This record follows a search for the share of O replaced by S that brings the lattice parameter a of MgO (rock salt) to 4.715 Å, within 0.050 Å. All runs used PBE in Quantum ESPRESSO 7.5. Keep in mind that runs exist for 0, 25, 50 and 100 % only.

We start at 50 %, which gives 4.838 Å. The result is above the target. A single run does not tell us the direction, so a second one follows at 100 %, giving 5.228 Å. A linear estimate from the last two runs puts the target near 34 %. We use the closest available setting, 25 %, and get 4.579 Å. The closest result is 4.838 Å, obtained with 50 %. That setting and its neighbour form the pair 25 % and 50 %, whose results bracket 4.715 Å without either falling within the tolerance. A straight line between them meets the target at approximately 38 %.